We search 9 crystals that contain silicon for a minimum direct gap of 2.685 eV, with a tolerance of 0.100 eV, calculating one candidate at a time with PBEsol in ABINIT. Each crystal structure was first relaxed with PBE, and the calculations were then performed on the relaxed structures. The mean atomic mass needs no calculation, as it is known for all candidates. It is shown in the table below.

```
candidate,structure,mean atomic mass (u)
TiSiO4,Cmmm,23
SiGeO4,Cmmm,27
SiC,zinc blende,20
SiO2,I-42d,20
ZrSiO4,Cmmm,31
LaNbSi2O8,I-4m2,35
HfSiO4,Cmmm,45
Mg2SiO4,spinel,20
SiGe2SnO8,Cmm2,35
```

Among crystals that contain silicon, a higher mean atomic mass has mostly gone with a smaller minimum direct gap in earlier results. This helps us decide which candidate to try.

The search begins with SiC, for which the result is 4.456 eV. Too high. A higher mean atomic mass should help, so ZrSiO4 is next, with a mean atomic mass of 31 u. It gives 1.331 eV. From a straight line through the two most recent results, we need a mean atomic mass of about 26 u. SiGeO4, with 27 u, is the closest of the remaining candidates and gives 2.659 eV. As this falls within the tolerance, the search ends with this crystal, after three runs in total.